Calculations with PBEsol+D3 in GPAW 26.7.0 determine the mean nearest-neighbour distance of 9 crystals that contain barium, one at a time, until one comes to 2.165 Å, within 0.040 Å.

For each candidate, the mean atomic mass is known in advance:

| candidate | mean atomic mass (u) |
|---|---|
| Ba4SeS3 (Pm-3m) | 90.56 |
| Ba3PbO (Pm-3m) | 127.04 |
| BaS (rock salt) | 84.70 |
| Ba3SnO (Pm-3m) | 109.34 |
| BaAl4 (I4/mmm) | 49.05 |
| BaClF (P4/nmm) | 63.93 |
| Ba3GeO (Pm-3m) | 100.12 |
| BaCaSn2O6 (P4/mmm) | 51.08 |
| BaSnO3 (cubic perovskite) | 60.81 |

Among crystals that contain barium, a higher mean atomic mass has mostly gone with a larger mean nearest-neighbour distance in earlier results. The search uses this to pick the next candidate.

First, Ba3SnO is calculated: 2.914 Å.

With the value too high, the next candidate is BaCaSn2O6, with a lower mean atomic mass (51.08 u). It yields 2.191 Å.

This is the crystal sought. The search took two runs.